The question is at which share of Se replaced by S the lattice parameter a of MgCd4HgSe6 (Cm) reaches 15.8147 Å, within 0.0500 Å. We answer it with AM05 calculations in SIESTA. Only 0, 33.3, 50, 83.3 and 100 % are possible settings for a run here.

Starting from 100 %, we obtain 15.1995 Å. The first run used a setting at the end of the range. Its result was too low. Only settings on one side remain. The next run uses 83.3 %. It gives 15.3033 Å. From the last two runs, a straight line gives about 1 %. Closest available is 0 %, which gives 15.9157 Å. The target lies between the results at 0 % and 83.3 %, so we try 50 % in between. It gives 15.5722 Å. The runs at 0 % and 50 % enclose the target. A run at 33.3 %, between them, gives 15.6745 Å. The two neighbouring settings 0 % and 33.3 % give results on either side of 15.8147 Å, and both are outside the tolerance. 0 % is the nearer of the two, with 15.9157 Å. If we connect the two results with a straight line, it meets 15.8147 Å at about 14 %.

Laid out in one table, in the order they were done, the runs look like this:

| share replaced (%) | a (Å) |
|---|---|
| 100 | 15.1995 |
| 83.3 | 15.3033 |
| 0 | 15.9157 |
| 50 | 15.5722 |
| 33.3 | 15.6745 |